Adjusting the change in volume per atom of FePdAs2Se2 (P2_1) by varying the pressure

Our question concerns FePdAs2Se2 (P2_1): for which pressure is its change in volume per atom equal to −3.411 %, within a tolerance of 0.200 %? We answer it by calculation, using VASP 6.6.1 with PBEsol. The calculations can be carried out only at the following settings: 2.5, 5, 7.5 and 10 GPa.

To begin with, we try 7.5 GPa, and the result is −4.796 %. Because the value is too low and one run gives no sense of direction, we make a second run, at 5 GPa. This gives −3.343 %. The value agrees with the target of −3.411 % within the tolerance, which concludes the search after two runs. An interpolation between the runs suggests that the value of exactly −3.411 % corresponds to roughly 5.12 GPa.